At which biaxial strain in the (0001) plane does the band gap of Si7SnC8 (R3m) reach 0.877 eV, to within 0.020 eV? Calculations with PBE in VASP 6.6.1 answer the question. The available runs cover 0, +1, +2 and +3 % and nothing in between.

At 0 %, the first calculation yields 0.622 eV.

The search began at one boundary of the settings, where the value proved too low. Moving to the only side left, it tries +2 % and finds 0.870 eV.

The value meets the target of 0.877 eV within the tolerance. The search is complete after two runs.